Target effective hole mass within a set of crystals of three elements

We look for a crystal among 11 crystals of three elements with an effective hole mass of 0.9 mₑ, to within 0.1 mₑ. Each run covers one candidate, with PBE+D3 in CP2K.

Earlier calculations have already provided the minimum direct gap of every candidate:

| candidate | structure | minimum direct gap (eV) |
|---|---|---|
| AlGa2P3 | P3m1 | 1.8 |
| MgSbSe3 | R-3 | 1.0 |
| Li2AuCl3 | P-3m1 | 1.8 |
| Cs3HI2 | P4/mmm | 3.0 |
| ZnSn3O4 | Pmm2 | 1.8 |
| MgZnCl4 | Cmmm | 3.2 |
| Al4GaAs5 | Imm2 | 1.5 |
| Al2SbP | P-4m2 | 0.6 |
| ZnSn3O4 | Amm2 | 2.0 |
| ZnGeO3 | R3c | 1.2 |
| Ga3As2P | P3m1 | 0.5 |

For crystals of three elements, earlier results link a larger minimum direct gap mostly to a larger effective hole mass. The next candidate is chosen accordingly.

Run 1, Ga3As2P: 0.1 mₑ. The value falls short, so we choose a larger minimum direct gap. ZnGeO3, with 1.2 eV, gives 2.7 mₑ. The last two results, joined by a straight line, point to a minimum direct gap near 0.7 eV. Among those left, Al2SbP at 0.6 eV is closest, and it gives 0.2 mₑ. Linear estimate from the last two results: minimum direct gap about 0.8 eV. Nearest remaining: MgSbSe3, with 1.0 eV, giving 0.8 mₑ. At 0.8 mₑ, MgSbSe3 meets the target after four runs.